For CdCu2SiSe2S2 (Fmm2), the pressure giving a lattice parameter c of 10.465 Å (within 0.006 Å) is determined by a series of r2SCAN runs in the unnamed code. No settings other than 0, 0.5, 1 and 2 GPa were considered in the runs.

A first run at 0 GPa gives 10.579 Å. The result is too high, and pressure usually shortens the lattice parameters. The next setting is therefore 0.5 GPa, for which 10.550 Å is obtained.

A straight line through the last two runs reaches the target at about 1.97 GPa. The nearest available setting, 2 GPa, gives 10.464 Å. The target is thus met within the tolerance after three runs.

The runs are summarised in the following table, in the order in which they were carried out.

```
pressure (GPa)   c (Å)
0               10.579
0.5             10.550
2               10.464
```